# Target density of ZrTi3O8 (C222): scan over biaxial strain in the (100) plane

Calculations with PBEsol in VASP were run for ZrTi3O8 (C222) to find the biaxial strain in the (100) plane giving a density of 4.20 g/cm³, within 0.01 g/cm³. The available settings were -2.4, -1.2, 0, +1.2 and +2.4 %, and no runs were made at other values.

We started at 0 %, which gave 4.16 g/cm³. The value at that point was too low. Since stretching a crystal usually lowers its density, the next run used -2.4 %, which gave 4.25 g/cm³.

Drawing a straight line through the last two results gave about -1.1 % for the target. The run at -1.2 %, the nearest possible setting, gave 4.21 g/cm³. This was within the tolerance, and the search ended there.